Which of 8 crystals of 5 elements has a formation energy of -3.235 eV/atom, within 0.100 eV/atom? Calculations with PBEsol in VASP 6.6.1 answer this, one candidate at a time.

As a starting point, the following table lists the volume per atom for each candidate, as known from earlier calculations.

```
candidate       structure  volume per atom (Å³)
Ba4TiTa2FeO12      I4/mmm                13.210
BaSrHfVO6           F-43m                12.717
NaLi2Lu3Rh3Sb3       Imm2                17.581
LaLuCu2Te2O2         P4mm                18.594
Hf4Si4P2ICl          I4mm                17.641
ZnInCdCuS4            I-4                21.306
AlGa2InSbAs3         Pmm2                25.406
ZrHfTiSiO8             P2                11.883
```

For crystals of 5 elements, earlier results suggest a simple guide: a larger volume per atom usually comes with a higher formation energy. The choice of candidates follows this rule.

We begin with Hf4Si4P2ICl, for which the calculation gives -0.791 eV/atom. Being too high, this points towards a smaller volume per atom. The candidate BaSrHfVO6, with a volume per atom of 12.717 Å³, gives -3.151 eV/atom. This meets the target -3.235 eV/atom within the tolerance, and the search among the crystals concludes after two runs.